A wanted ionisation energy among films with (100) faces: search notes

Aim: find which of 10 films with (100) faces reaches an ionisation energy of 4.410 eV, give or take 0.070 eV. Method PBE+D3(BJ), program CP2K 2026.2, one crystal at a time. Structure relaxation was done earlier, with PBEsol.

For each candidate the band gap is already known from earlier calculations, as follows.

```
candidate	crystal structure	film	band gap (eV)
Bi2SeO2(100)	I4/mmm	7.7 Å	1.40
GaCu2BS4(100)	I-4	5.1 Å	0.93
GaAlN2(100)	Pmn2_1	6.3 Å	2.38
In5As2P3(100)	I-4m2	6.3 Å	0.47
MgZn5O6(100)	C2	14.5 Å	1.33
SrCa2F6(100)	I4/mmm	3.9 Å	6.03
Ge2Sn(100)	C2/m	12.6 Å, H-capped	0.26
AlInAg2Se4(100)	I-4	9.0 Å	0.60
Ga3In2As4P(100)	I-4m2	8.2 Å	1.01
Sr2Li2TeC(100)	Pmn2_1	8.2 Å	0.30
```

My choice follows earlier results for films with (100) faces, in which a larger band gap mostly came with a higher ionisation energy.

First candidate: GaCu2BS4(100). Its ionisation energy comes out as 5.607 eV.

Too high. I switch to a smaller band gap, choosing Ge2Sn(100) at 0.26 eV: 4.378 eV.

This crystal meets the target of 4.410 eV, and the search is over.